In this exercise we look for the share of P replaced by Sb at which Al5As2P3 (Imm2) has a lattice parameter b of 21.0600 Å, within 0.0700 Å. The calculations are done with PBEsol in VASP 6.6.1. Runs are available only at 0, 33.3, 66.7, 83.3 and 100 %, and no intermediate settings may be used.

At 33.3 %, the starting point, the result is 20.1276 Å.

The value is below the target. Since one run alone does not show the direction, we try 0 % next and obtain 19.6304 Å.

A linear estimate from the last two points puts the target at roughly 96 %, so the next run is at 100 %, the nearest setting we can use. It yields 21.0963 Å.

The result is within the tolerance of the target, so we stop here, having made three runs.